We used UPET 0.3.1 with PET-OMat-S to work out which biaxial strain in the (001) plane gave Zr2HfTiO8 (P2/m) a volume per atom of 12.379 Å³, allowing 0.010 Å³ either way. Only the settings -1, 0, +1 and +2 % are admissible for the calculations.

At +1 %, the starting point, the calculation gave 12.475 Å³.

At this point the value was too high. We knew that stretching a crystal usually gives it more volume, so we moved to −1 %, which gave 12.282 Å³.

Joining the last two results with a straight line pointed to about 0.0 % for the target. The run at 0 %, the nearest available setting, gave 12.381 Å³.

This result was close enough to the target of 12.379 Å³, and the search ended after three runs.